I have 15 crystals of space group R3m to choose from, and I want one with a band gap of 5.18 eV within 0.20 eV. I compute the band gap for one candidate at a time, with r2SCAN in the unnamed code.

Here is the mean atomic mass of every candidate, known in advance.

\begin{tabular}{lr}
\hline
candidate & mean atomic mass (u) \\
\hline
Be3N2 & 11.0 \\
BN & 12.4 \\
GaAlAs2 & 61.6 \\
C & 12.0 \\
ScAlMgO4 & 22.9 \\
InGaAs2 & 83.6 \\
Zn2SeS & 60.4 \\
InGaP2 & 61.6 \\
PbS & 119.6 \\
MoSe2 & 84.6 \\
GeSb2Te4 & 118.1 \\
MgZnTe2 & 86.2 \\
CsGeI3 & 117.2 \\
ZrBrCl3 & 55.5 \\
PbTe & 167.4 \\
\hline
\end{tabular}

To choose the next candidate, I relied on earlier results for crystals of space group R3m: in these, a higher mean atomic mass mostly comes with a smaller band gap.

I started with PbTe. Its band gap comes out as 1.10 eV.

Since the result is too low, I moved to ZrBrCl3, whose mean atomic mass is lower at 55.5 u. The result is 4.55 eV.

From a linear estimate over the last two runs, the mean atomic mass should be about 35.1 u. The closest remaining candidate is ScAlMgO4 at 22.9 u, which gives 5.07 eV.

This is the crystal I was looking for, so the search ends after three runs.